Calculations with MACE-MPA-0 in MACE 0.3.16 were used to find at which strain along [001] under uniaxial stress the volume per atom of ZrO2 (Pca2_1) came to 11.712 Å³, within 0.010 Å³. Only the settings -1.6, -0.8, 0, +0.8 and +1.6 % were open to calculation.

At -0.8 %, the starting point, the result was 11.769 Å³. It was known that stretching a crystal usually gives it more volume. As the value was too high, -1.6 % was chosen next, and it gave 11.718 Å³. With this value inside the tolerance, the search was complete after two runs.